Which of 13 crystals of space group P4/mmm has a net spin moment per atom of 0.73 μB, within 0.05 μB? The net spin moment per atom is calculated with r2SCAN in VASP 6.6.1, one candidate at a time. Before these calculations, each structure was relaxed with PBEsol.

From earlier calculations, the density of states near the Fermi level is known for every candidate:

```
candidate  DOS within 0.2 eV of the Fermi level (states/eV per atom)
Ba2TiRuO6                                                      0.138
FePd6Pt                                                        0.874
AlGaNi6                                                        0.579
FeCo7                                                          0.668
Co2NiRh                                                        0.856
BaMn2SnO6                                                      0.211
Zn2FeW                                                         0.407
Fe2Ni5Pt                                                       0.595
Mn3Zn4Mo                                                       0.533
CaCoO2                                                         0.661
BaTi2Sb2S                                                      0.549
La2VAlO6                                                       0.196
VGe2Pb                                                         0.458
```

Earlier results for crystals of space group P4/mmm show that those with a higher density of states near the Fermi level mostly have a larger net spin moment per atom. This guides the choice of candidate. The search starts with Ba2TiRuO6, which gives 0.20 μB. Since the value is too low, Zn2FeW is tried next for its higher density of states near the Fermi level of 0.407 states/eV per atom. It gives 0.71 μB. This crystal meets the target of 0.73 μB, and the search ends after two runs.